Finding the biaxial strain in the (001) plane that gives VWN2 (Pmm2) a target volume per atom

The volume per atom of VWN2 (Pmm2) should come to 9.514 Å³, within 0.020 Å³. I search over the biaxial strain in the (001) plane, with PBEsol in GPAW 26.7.0. The available settings are 0, +0.8, +1.6 and +2.4 %, and nothing in between.

I start at 0 %. It gives 9.285 Å³. So far the result is too low. I know that stretching a crystal usually gives it more volume. That points to +0.8 %, and there I got 9.393 Å³.

From a straight line through the last two runs: about +1.70 %. Next run at +1.6 %, the closest I can use. Result: 9.504 Å³. That is within the tolerance, so I stop here.